**Locating the volume per atom that yields the required pressure in Ca (fcc)**

The pressure of Ca (fcc) is calculated at several values of volume per atom with r2SCAN+rVV10 in VASP, until it reaches -0.6 GPa to within 0.1 GPa. Calculations are available only at 44.295, 45.239, 46.18, 47.122, 48.064 and 49.007 Å³.

The first run, at 45.239 Å³, gives -0.9 GPa.

At this stage the result is too low. It is known that a smaller volume means a higher pressure, so the search moved to 44.295 Å³, which gave -0.6 GPa.

The run at 44.295 Å³ gives -0.6 GPa, which meets the target of -0.6 GPa. This took two runs in all.